Finding the biaxial strain in the (110) plane that gives CdS (zinc blende) a target volume per atom

Target: a volume per atom of 24.223 Å³ for CdS (zinc blende), within 0.030 Å³. The setting varied is biaxial strain in the (110) plane, and each run is carried out with LDA in VASP 6.6.1. Calculations can be carried out only at 0, +0.75, +1.5 and +2.25 %, so any answer is restricted to these settings.

A first calculation at +2.25 % returns 24.573 Å³.
At this point the result is too high. It is known that stretching a crystal usually gives it more volume, so the search moves to +1.5 %, obtaining 24.398 Å³.
A linear estimate from the last two results puts the target at roughly +0.75 %, so the next run is at +0.75 %. It gives 24.227 Å³.
The result is close enough to 24.223 Å³, and the search stops here after three runs.

Each run discussed in this section appears in the table below, listed in the order in which it was made.

\begin{tabular}{lr}
\hline
strain (\%) & volume per atom (Å³) \\
\hline
2.25 & 24.573 \\
1.5 & 24.398 \\
0.75 & 24.227 \\
\hline
\end{tabular}